The task is to find the biaxial strain in the (0001) plane that gives Li2AuP (P6_3/mmc) a mean nearest-neighbour distance of 2.510 Å within 0.001 Å. Each run is a PBEsol calculation in the unnamed plane-wave code. Runs are restricted to the following settings: -1.2, 0, +1.2 and +2.4 %.

The first run is at -1.2 % and gives 2.490 Å.

So far the value is too low. The next setting follows from the fact that stretching a crystal usually moves its atoms apart, which points to +1.2 %. Its result is 2.510 Å.

With this result inside the tolerance, the search is complete after two runs.